Strain along [0001] under uniaxial stress as a control on the minimum direct gap of Ga3InN4 (P3m1)

Using PBEsol in VASP, we look for the strain along [0001] under uniaxial stress that brings the minimum direct gap of Ga3InN4 (P3m1) to 0.870 eV, allowing a tolerance of 0.010 eV. Calculations are available only at the following settings: -3, -2, -1 and 0 %.

A first calculation at 0 % gives a value of 0.676 eV. Starting from an end setting, the search obtained a value below the target, so only settings on the opposite side remain under consideration. Of these, -2 % is taken next and gives 0.816 eV. A straight line through the last two runs reaches the target at about -2.8 %. The nearest available setting is -3 %, which gives 0.875 eV. This meets the target of 0.870 eV within the tolerance, which concludes the search after three runs.

For reference, all of these runs are collected in the following table in the order they were made.

```json
[
  {"strain (%)": 0, "minimum direct gap (eV)": 0.676},
  {"strain (%)": -2, "minimum direct gap (eV)": 0.816},
  {"strain (%)": -3, "minimum direct gap (eV)": 0.875}
]
```